This entry searches 11 crystals of space group Pmm2 that contain palladium for one whose Young's modulus is 205 GPa to within 5 GPa. Candidates are calculated one after another with PET-OMat-S, using UPET 0.3.1. For each candidate the formation energy is already known from earlier calculations, and these values are collected in the following table.

```json
[
  {"candidate": "Fe2Ni2PdIr3", "formation energy (eV/atom)": -0.0247},
  {"candidate": "CoNi2Pd", "formation energy (eV/atom)": 0.0667},
  {"candidate": "Fe3NiPdPt", "formation energy (eV/atom)": -0.1098},
  {"candidate": "MnFePdPt", "formation energy (eV/atom)": -0.1994},
  {"candidate": "NiPdS2", "formation energy (eV/atom)": -0.3559},
  {"candidate": "Fe2CoNi3Pd2", "formation energy (eV/atom)": -0.0410},
  {"candidate": "In2Co3Pd3Sb2", "formation energy (eV/atom)": -0.1052},
  {"candidate": "Fe2PdPt", "formation energy (eV/atom)": -0.1399},
  {"candidate": "Fe2Ni3Pd2Ir", "formation energy (eV/atom)": -0.0100},
  {"candidate": "Mn3NiPdPt", "formation energy (eV/atom)": -0.1966},
  {"candidate": "Fe4Ni2PdPt", "formation energy (eV/atom)": -0.0760}
]
```

For crystals of space group Pmm2 that contain palladium, earlier calculations indicate that where the formation energy is higher, the Young's modulus is mostly higher as well. This trend steers the search.

The first candidate is MnFePdPt, with a calculated Young's modulus of 184 GPa. The value is too low, which points to a higher formation energy. The next choice, Fe2PdPt at -0.1399 eV/atom, yields 173 GPa. With Fe2PdPt the value went the wrong way, despite what the formation energy suggested, so more than the formation energy is at work here. Further candidates follow. As the result is too low, the search moves to a higher formation energy and takes Fe4Ni2PdPt (-0.0760 eV/atom), which comes out at 189 GPa. A straight line through the last two results puts the target at a formation energy of about -0.0121 eV/atom. Of the candidates left, Fe2Ni3Pd2Ir comes nearest, at -0.0100 eV/atom, and gives 206 GPa. With this the result falls inside the tolerance, which identifies the crystal that was looked for.